**A search among crystals that contain phosphorus for a chosen volume per atom**

Among 15 crystals that contain phosphorus, I looked for one with a volume per atom of 20.35 Å³, within 0.50 Å³, calculating the volume per atom with PBEsol in VASP for one candidate at a time.

The mean atomic mass is already known for every candidate and is listed below:

| candidate | mean atomic mass (u) |
|---|---|
| B3SbP2 (Imm2) | 36.0 |
| Li2PbSbP (P4mm) | 74.8 |
| Y3Sc3FeSbP (Pm) | 67.8 |
| LiMgPO4 (Pnma) | 18.0 |
| YScP2 (P4/mmm) | 49.0 |
| La2FeP2Se (P-6m2) | 79.1 |
| Al3InP4 (Pm) | 40.0 |
| AlGa5P4N2 (Cm) | 44.0 |
| Li5MgP (P4/mmm) | 12.9 |
| InPd2P (Pmn2_1) | 89.7 |
| Li5MoAsPN (Pmmm) | 27.8 |
| AlB3P2N2 (Cm) | 18.7 |
| Ca6Ag6As5P (P-6) | 71.8 |
| NbP2 (I4/mmm) | 51.6 |
| V2AsP (Amm2) | 51.9 |

Earlier results for crystals that contain phosphorus show that those with a higher mean atomic mass mostly have a larger volume per atom. I used this to guide the choice of candidates.

Starting with AlB3P2N2, I obtained a volume per atom of 10.01 Å³. Since this falls short of the target, I turned to a crystal with a higher mean atomic mass, namely Ca6Ag6As5P (71.8 u), and obtained 20.39 Å³. The search can stop here, as this crystal matches the target value, 20.35 Å³.